# Crystals of space group Pm that contain selenium: a search on formation energy

Target: a formation energy of -0.63 eV/atom, within 0.03 eV/atom. The candidates are 14 crystals of space group Pm that contain selenium. We run optB88-vdW calculations in CP2K, one crystal after another. Known values of mean atomic mass for the candidates:

| candidate | mean atomic mass (u) |
|---|---|
| HfSn3Se3S5 | 77.65 |
| V3WTe7Se | 109.07 |
| Ge3SnSe2S2 | 69.83 |
| GeSn3Se3S5 | 68.83 |
| WMo3Te7Se | 120.32 |
| NbMoSe2S2 | 68.49 |
| HfSn3Se4S4 | 81.56 |
| HfWMo2Se3S5 | 79.29 |
| Nb2W2TeSe7 | 102.82 |
| Re2W2TeSe7 | 118.37 |
| HfPtSe2S2 | 99.27 |
| Ta3WTe7Se | 141.57 |
| NbW3Te6Se2 | 130.66 |
| NbGaSe2S2 | 64.12 |

Earlier results for crystals of space group Pm that contain selenium show a trend. Those with a higher mean atomic mass mostly have a higher formation energy. We use this to guide the choice.

First up is Re2W2TeSe7, with a formation energy of -0.25 eV/atom.

Above target. The next choice is HfSn3Se4S4, with a lower mean atomic mass of 81.56 u. Its result is -0.67 eV/atom.

The result is below the target. The next candidate should have a higher mean atomic mass. We take HfPtSe2S2, whose mean atomic mass is 99.27 u, and get -1.01 eV/atom.

The rule of thumb fails for HfPtSe2S2. Its result moved away from the target, so the mean atomic mass is not the whole story. Since the value is too low, we look for a higher mean atomic mass. V3WTe7Se has 109.07 u. It gives -0.30 eV/atom.

A linear estimate from the last two points suggests a mean atomic mass near 104.52 u. The closest remaining crystal is Nb2W2TeSe7, at 102.82 u. The result is -0.64 eV/atom.

This crystal matches the target within the tolerance. The search is done.